### ScGa3In2N6 (Cm): the share of Ga replaced by Al for a given lattice parameter a

At which share of Ga replaced by Al does the lattice parameter a of ScGa3In2N6 (Cm) reach 12.162 Å, within 0.010 Å? Calculations with PET-OMat-S in UPET answer this. Results can be obtained at 0, 33.3, 66.7 and 100 % only.

At 66.7 %, the first calculation gives 12.259 Å. This is too high. One run does not show which way to go, so a second run follows at 100 %. It gives 12.163 Å. This matches the target of 12.162 Å within the tolerance. The search stops here.